# Which biaxial strain in the (001) plane gives the target minimum optical phonon frequency for BaAl4 (I4/mmm)

I searched for the biaxial strain in the (001) plane that gave BaAl4 (I4/mmm) a minimum optical phonon frequency of 74 cm⁻¹ within 1 cm⁻¹, calculating each setting with PBEsol in VASP 6.6.1. Only the settings -1.5, -0.75, 0, +0.75 and +1.5 % were available for runs, so I could not check anything in between.

Starting at 0 %, I got 79 cm⁻¹. This was too high. With only one result I could not tell which way to move, so the second run was at +0.75 %, giving 74 cm⁻¹. At +0.75 % the result was 74 cm⁻¹, which met the target of 74 cm⁻¹. That made two runs altogether.